Question: which of 12 crystals of space group P6_422 has a maximum zone-centre phonon frequency without LO shift of 1032.35 cm⁻¹, within 40.00 cm⁻¹? The maximum zone-centre phonon frequency without LO shift is calculated with PBE in VASP, one candidate at a time.

We start from known values. Earlier calculations give the following mean nearest-neighbour distance for the candidates:

| candidate | mean nearest-neighbour distance (Å) |
|---|---|
| WSi2 | 2.579 |
| CdTe | 2.898 |
| HgTe | 2.913 |
| MgTe | 2.844 |
| ZnTe | 2.716 |
| CrSi2 | 2.472 |
| ZnO | 2.035 |
| MoSi2 | 2.569 |
| ZnS | 2.397 |
| BSbO4 | 1.545 |
| ZnSe | 2.523 |
| SiO2 | 1.623 |

Among crystals of space group P6_422, earlier results link the two properties. When the mean nearest-neighbour distance is larger, the maximum zone-centre phonon frequency without LO shift is mostly lower. The choice follows this.

Start with ZnSe. Result: 217.85 cm⁻¹. The last result is too low. So a crystal with a smaller mean nearest-neighbour distance is next: BSbO4, with 1.545 Å. It gives 1035.14 cm⁻¹. That is close enough to 1032.35 cm⁻¹. This crystal is the answer.